We want to find the biaxial strain in the (010) plane at which AlIn2As3 (Cc) has a strain normal to the plane of 0.723 %, give or take 0.100 %. To find it, we run PBEsol calculations in VASP 6.6.1. The available settings are limited to -2, -1, +1 and +2 %.

The first run, at +2 %, gives -1.263 %. Our current value is too low, and a crystal that is stretched in a plane usually gets thinner across it. The search therefore moves to -1 %, which gives 0.720 %. That is within the tolerance, so the search ends here.